### Locating the pressure that yields a desired lattice parameter c for Zn4GaCdOs2 (R-3m)

For Zn4GaCdOs2 (R-3m), we vary the pressure until the lattice parameter c matches 21.02 Å to within 0.03 Å, calculated with PET-OMAD-S in UPET. Only the settings 0, 4, 8 and 16 GPa are admissible for the calculations.

At 0 GPa, the initial calculation yields 21.20 Å. The value obtained so far is too high. It is known that pressure usually shortens the lattice parameters, so the search moves to 4 GPa and obtains 21.03 Å. The result is close enough to the target of 21.02 Å, so no further runs are needed.